For YSc2InN4 (R3m), the biaxial strain in the (0001) plane giving a minimum direct gap of 2.07 eV within 0.01 eV is located with r2SCAN calculations in VASP 6.6.1. The calculations use structures previously relaxed with PBE. Calculations are available only at -0.75, 0, +0.75 and +1.5 %.

At 0 %, the first run yields 1.97 eV. Too low, but with one run the direction is unknown. A second run at +1.5 % gives 2.07 eV. The result matches the target of 2.07 eV within tolerance, and no further runs are needed.